**Finding the pressure that gives GeC (wurtzite) the wanted mean nearest-neighbour distance**

At which pressure does the mean nearest-neighbour distance of GeC (wurtzite) reach 1.9722 Å, within 0.0010 Å? I ran PBEsol calculations in GPAW to find out. For this check, the available settings are 0, 1.5, 3 and 4.5 GPa, so the answer has to come from one of those.

First run at 1.5 GPa: 1.9742 Å. Pressure usually brings the atoms closer together. Given that the value is too high, 4.5 GPa is the sensible next setting, and it gives 1.9646 Å.

The target lies between the results at 1.5 GPa and 4.5 GPa, so next is 3 GPa, between them. It gives 1.9693 Å. This search ends without a match. The target, 1.9722 Å, falls between the results for the neighbouring settings 1.5 GPa and 3 GPa, and neither is close enough. 1.5 GPa comes nearest, with 1.9742 Å. A linear estimate puts the target at roughly 2.1 GPa.